Which of 12 crystals of space group P4/mmm has a transverse speed of sound of 3.12 km/s, within 0.09 km/s? We calculate the transverse speed of sound for one candidate at a time with PBEsol in VASP.

Before starting, we gather the mean nearest-neighbour distances of the candidates from earlier calculations, as shown in the table below.

| candidate | mean nearest-neighbour distance (Å) |
|---|---|
| MnPt | 2.68 |
| K2PtCl4 | 2.56 |
| BaCaHf2O6 | 2.22 |
| K4SeS | 3.22 |
| TiTa3C4 | 2.17 |
| TiRu2Si | 2.57 |
| Ba2TeS | 3.34 |
| BaNaTi2O6 | 2.12 |
| NbAl3Ni2 | 2.53 |
| NiCu2Ag | 2.58 |
| NbWMo2 | 2.74 |
| TiAl2Ag | 2.78 |

Among crystals of space group P4/mmm, a larger mean nearest-neighbour distance has mostly gone together with a lower transverse speed of sound in earlier results. This helps us decide which candidate to try.

For the first candidate, K4SeS, the calculation gives 2.10 km/s.

The result is below the target, so we pick a crystal with a smaller mean nearest-neighbour distance. TiAl2Ag, at 2.78 Å, gives 3.02 km/s.

Going by a linear estimate through the last two results, the target lies at a mean nearest-neighbour distance near 2.73 Å. Among the remaining crystals, NbWMo2 is closest with 2.74 Å, and it gives 3.13 km/s.

This crystal meets the target of 3.12 km/s within the tolerance, which ends the search after three runs.